We are looking among 10 crystals that contain tin for one with an effective hole mass of 1.845 mₑ, to within 0.080 mₑ. Each candidate is calculated separately with r2SCAN in the unnamed plane-wave code. The table below lists the band gap of each candidate, taken from earlier calculations.

| candidate | structure | band gap (eV) |
|---|---|---|
| Ca3SnSe4 | Pmmm | 1.4 |
| SrSnO3 | P6_3mc | 3.0 |
| Ba3ZrSn2O9 | P4/mmm | 2.3 |
| Sn4Se7S | C2 | 1.8 |
| MgAg2SnTe3S | Cc | 0.4 |
| MgZnGeSnO6 | R3 | 3.1 |
| Zr2PtSnS8 | C2/m | 0.8 |
| Si9GeSn2 | Fmm2 | 0.4 |
| SnC | R3m | 1.0 |
| CdSnO3 | R3c | 1.5 |

A useful guide for crystals that contain tin: in earlier results, a larger band gap mostly came with a larger effective hole mass. We choose candidates with this in mind.

We begin with SrSnO3 and obtain 2.015 mₑ. The result is above the target. We move to a smaller band gap and pick Ba3ZrSn2O9 (2.3 eV), which gives 1.822 mₑ. That meets the target of 1.845 mₑ within the tolerance, and the search stops here.